The aim here is to find the pressure at which the minimum direct gap of LiSn2BiO6 (R3) comes to 3.915 eV, within 0.020 eV. Each step is an HSE06@PBE calculation run in GPAW. The geometries used here come from an earlier relaxation with PBEsol. Since calculations could be done at 0, 2, 4, 6 and 8 GPa only, the question must be answered among these values.

Starting at 6 GPa, we find 3.973 eV.
This is too high, and a single run does not tell us which way to move, so a second run is made at 2 GPa. It gives 4.248 eV.
The last step went the wrong way, so the next run is at 8 GPa, on the other side. It gives 3.919 eV.
The result is therefore acceptable and no further runs are needed.